### PtSnP2Se6 (C2): determination of the strain along [001] under uniaxial stress required for a specified volume per atom

This memo sets out a search for the strain along [001] under uniaxial stress giving PtSnP2Se6 (C2) a volume per atom of 26.103 Å³ within 0.020 Å³, using rev-vdW-DF2 calculations in VASP 6.6.1. For this study, calculations are possible at -1, -0.5, 0, +0.5 and +1 % and at no other setting.

A first calculation at 0 % yields 26.163 Å³. The result stands too high, and stretching a crystal usually gives it more volume. On that basis −1 % is chosen next and gives 25.974 Å³. A straight line through the last two runs suggests −0.32 %. The nearest setting that can be used is −0.5 %, giving 26.067 Å³. No setting meets the tolerance. The target of 26.103 Å³ lies between the results for −0.5 % and 0 %, which are neighbouring settings, but neither is close enough. The nearer is −0.5 %, at 26.067 Å³. A straight line between the two results reaches the target at about −0.31 %.